The question addressed here is at which biaxial strain in the (001) plane the density of states near the Fermi level of NbVCN (P4/mmm) comes to 0.52 states/eV per atom within 0.01 states/eV per atom. Calculations with PBEsol in VASP provide the answer. Runs can be carried out at -2.4, -1.2, 0, +1.2 and +2.4 %, and at no other setting.

At +2.4 %, the initial run gives 0.62 states/eV per atom. The value from the first run, made at the end of the available range, is too high. The search accordingly moves to the settings that remain on one side, beginning with +1.2 %, which gives 0.59 states/eV per atom. A linear estimate from the last two results places the target near −1.6 %. The closest setting available, −1.2 %, yields 0.52 states/eV per atom. This value lies within the tolerance of the target, so the search stops here.